The question here is at which pressure the band gap of LaAlO3 (R-3c) reaches 3.84 eV, within 0.01 eV. We answer it with PBEsol calculations in FLEUR MaX-R8.1. Runs can be done at 0, 3, 6 and 12 GPa, but not at any setting in between or beyond.

We start at 0 GPa and get 3.95 eV. The value from the first run, taken at one end of the settings, is too high. Settings on one side are all that is left to try. Next comes 6 GPa, giving 3.90 eV.

From a straight line through the two latest results, the target should be reached at about 13.2 GPa. Running at 12 GPa, the nearest option, gives 3.84 eV. This run at 12 GPa, with 3.84 eV, is close enough to 3.84 eV, and the search ends here after three runs.